Using VASP with PBE, the density is calculated for one of 10 crystals of two elements after another, until one comes within 0.2 g/cm³ of 7.0 g/cm³.

For every candidate, the mean atomic mass is known in advance. Here it is:

```
candidate	structure	mean atomic mass (u)
LuBe3	Fm-3m	51
SiC	R-3m	20
HfTa	P6_3/mmc	180
ZrH	Pmmm	46
BeH2	Amm2	4
GaCd	Fd-3m	91
Ca3Co	Cu3Au type	45
ScS	rock salt	39
Ca3W	P6_3/mmc	76
CaB6	Pm-3	15
```

The choice here is guided by earlier results for crystals of two elements, where a higher mean atomic mass has mostly come with a higher density.

1. The search starts with BeH2, which gives 0.7 g/cm³.
2. Too low. Moving to a higher mean atomic mass, the next choice is GaCd (91 u), which yields 7.0 g/cm³.

This meets the target: GaCd, with 7.0 g/cm³, found after two runs.